Calculations with MACE-MPA-0 in MACE 0.3.16, one candidate at a time, look for a maximum zone-centre phonon frequency without LO shift of 634.2 cm⁻¹ within 20.0 cm⁻¹ among 11 crystals of space group P4/mmm.

Each candidate with its mean atomic mass, known beforehand:

```
candidate	mean atomic mass (u)
Rb2ScTa2O8	54.3
CoPt	127.0
Ti2RuMo	73.2
BaCaZr2O6	45.6
GaAlN2	31.2
CoRu2W	111.2
AlCu9Pt2	82.4
AlCu2Ir	86.6
Ta3Co2Cu	120.7
Zn2AgAu	108.9
MgNbC2	35.3
```

Previous results for crystals of space group P4/mmm mostly pair a higher mean atomic mass with a lower maximum zone-centre phonon frequency without LO shift, and candidates are chosen accordingly.

Candidate 1 is AlCu2Ir, with a maximum zone-centre phonon frequency without LO shift of 254.9 cm⁻¹. Since the result falls short, the next pick has a lower mean atomic mass: GaAlN2 at 31.2 u, yielding 626.4 cm⁻¹. Match found after two runs: this crystal meets 634.2 cm⁻¹ within tolerance.